Strain normal to the plane of LuNbSe4 (P-6m2) as a function of biaxial strain in the (0001) plane

The aim is to find the biaxial strain in the (0001) plane at which LuNbSe4 (P-6m2) has a strain normal to the plane of -0.7 % to within 0.1 %. Each run is a PBE+D3(BJ) calculation in VASP. Runs are restricted to -1, -0.5, +0.5 and +1 %, with no intermediate settings possible.

We start at +0.5 % and obtain -0.3 %.
The current value is too high. It is known that a crystal that is stretched in a plane usually gets thinner across it. Accordingly, +1 % comes next and yields -0.7 %.
This is within the tolerance, so the search ends after two runs.